### Searching crystals that contain sulfur for a set density

Of 10 crystals that contain sulfur, we looked for one with a density of 5.16 g/cm³ to within 0.20 g/cm³, calculating the density with r2SCAN in GPAW 26.7.0 for one candidate at a time.

Each candidate's mean atomic mass, known beforehand, is listed here.

```json
[
  {"candidate": "TaAlS4 (I4_1md)", "mean atomic mass (u)": 56},
  {"candidate": "BeCuS2 (P-4m2)", "mean atomic mass (u)": 34},
  {"candidate": "CuBiS2 (I-42d)", "mean atomic mass (u)": 84},
  {"candidate": "KS (rock salt)", "mean atomic mass (u)": 36},
  {"candidate": "NaBiS2 (P4/mmm)", "mean atomic mass (u)": 74},
  {"candidate": "Hg3Se2S (I-4m2)", "mean atomic mass (u)": 132},
  {"candidate": "Y4As2S3 (P-6m2)", "mean atomic mass (u)": 67},
  {"candidate": "Hg2SeS (P3m1)", "mean atomic mass (u)": 128},
  {"candidate": "GaAgSeS (I2_12_12_1)", "mean atomic mass (u)": 72},
  {"candidate": "Cd2SeS (P4/mmm)", "mean atomic mass (u)": 84}
]
```

Earlier results for crystals that contain sulfur showed that those with a higher mean atomic mass mostly had a higher density, and this guided the choice.

We started with Y4As2S3, which gave 4.35 g/cm³. The value fell short of the target, so we moved to a higher mean atomic mass and took CuBiS2 (84 u), which gave 5.74 g/cm³. From a straight line through the two latest results, the target lay near a mean atomic mass of 77 u. We took NaBiS2, at 74 u, and obtained 5.38 g/cm³. A linear estimate from the last two results gave a mean atomic mass of about 68 u. The closest remaining candidate was GaAgSeS (72 u), which gave 5.16 g/cm³. With this result the crystal was identified, and the search was complete.